### The band gap of crystals that contain nitrogen: selection of a crystal with the wanted value

Among 12 crystals that contain nitrogen, one with a band gap of 3.47 eV within 0.20 eV is searched for. Each candidate is calculated in turn with mBJ using VASP. Relaxation of the crystal structures had been carried out with PBE in advance.

Each candidate is listed below together with its known mean atomic mass.

```
candidate   structure  mean atomic mass (u)
MgGeN2         Pna2_1                    31
AlGa2P2N         P3m1                    40
Al2GaN3         P-3m1                    28
Sc2GaIn2N5        R3m                    46
AlIn2AsN4       I-42m                    48
Si2N2O         Cmc2_1                    20
Sc3InN4         Pm-3m                    38
GaBSbN3          P3m1                    41
ScAlGaInN4         Pm                    39
AlN          P6_3/mmc                    20
Y2Sc3In2N7       Imm2                    46
YAl2N3           Immm                    31
```

For crystals that contain nitrogen, earlier calculations indicate that the band gap is mostly smaller where the mean atomic mass is higher. Candidates are selected with this in mind. First, Sc3InN4 is calculated. Its band gap is 1.31 eV. Too low. A lower mean atomic mass is chosen next, that of Al2GaN3 (28 u), which yields 3.49 eV. This crystal is therefore the one that was sought, and the search ends.